The strain along [0001] under uniaxial stress at which NbMo7N8 (P3m1) reaches a set density

The density of NbMo7N8 (P3m1) depends on the strain along [0001] under uniaxial stress. The aim is a value of 9.182 g/cm³, within 0.004 g/cm³. The runs use PBEsol in SIESTA 5.4.2. Calculations are available only at -3, -2, -1 and 0 %.

The starting point is 0 %. There the value is 9.118 g/cm³.

A result that is too low calls for a change of setting. The change is chosen because stretching a crystal usually lowers its density. -2 % is taken next. It yields 9.180 g/cm³.

The tolerance is met. The search took two runs in total.